We want to find the pressure at which the mean nearest-neighbour distance of Al2Ge2Te5 (P-3m1) reaches 2.852 Å, within 0.003 Å. We answer this with calculations using rev-vdW-DF2 in Quantum ESPRESSO 7.5. Only the following settings are possible for the runs: 0, 1, 2 and 4 GPa.

At 4 GPa, the first run gives 2.808 Å. The value so far is too low. We know that pressure usually brings the atoms closer together. So the next run used 2 GPa. It gave 2.832 Å. We draw a straight line through the last two results. It meets the target at about 0.3 GPa. So we run at 0 GPa, the closest available setting, and get 2.857 Å. One of the runs at 0 GPa and 2 GPa is too high and one is too low. So we choose 1 GPa, between them. The result is 2.844 Å. The search ends without a match. The target is 2.852 Å. The results for 0 GPa and 1 GPa lie on either side of it, but neither is close enough. The best is 0 GPa, which gave 2.857 Å. Linear interpolation puts the target at about 0.4 GPa.